**Searching crystals that contain zinc for a given maximum zone-centre phonon frequency without LO shift**

The task is to find, among 12 crystals that contain zinc, a crystal with a maximum zone-centre phonon frequency without LO shift of 167.0 cm⁻¹ within 10.0 cm⁻¹. We use PET-OMat-S+D3(BJ) in UPET 0.3.1 and treat the candidates one by one.

The table below lists the volume per atom for every candidate, taken from earlier calculations.

```
candidate    structure  volume per atom (Å³)
MgZnTe2           P3m1                30.637
MgZn3Sn2Se6       P31m                27.518
ZnPbTe2          P-6m2                35.674
MgZnO2          Pmc2_1                12.011
Cs2SrZnBr6        I4/m                34.939
ZnSiN2             R3m                10.490
ZnS           wurtzite                19.478
ZnAgPS4            I-4                21.459
ZnSnSe2            R3m                26.856
ZnHg2Se3         I-4m2                27.070
Zn3HgSeS3           Pm                21.706
ZnF2            rutile                12.003
```

The choice of the next candidate follows a trend seen in earlier results for crystals that contain zinc: a larger volume per atom mostly comes with a lower maximum zone-centre phonon frequency without LO shift.

1. For MgZnTe2, our first candidate, the calculation yields 270.5 cm⁻¹.
2. The value lies above the target. We therefore choose Cs2SrZnBr6, with a larger volume per atom of 34.939 Å³, and obtain 171.9 cm⁻¹.

With this crystal the search reaches its goal. It takes two runs in all.